## The biaxial strain in the (100) plane at which Cr2AlAs (P2_1) reaches a target volume per atom

Calculations with PBEsol in VASP 6.6.1 locate the biaxial strain in the (100) plane at which the volume per atom of Cr2AlAs (P2_1) comes to 13.32 Å³, accepting a deviation of 0.05 Å³. We compute this quantity only at -3, -1.5, 0, +1.5 and +3 %.

A first calculation at 0 % gives 13.03 Å³. So far the value is too low. The known trend that stretching a crystal usually gives it more volume points toward +3 %, and the run there produces 13.54 Å³. Drawing a straight line through the two latest results places the target at about +1.7 %. At the nearest setting, +1.5 %, we find 13.29 Å³. This result lies within the tolerance, and the search ends.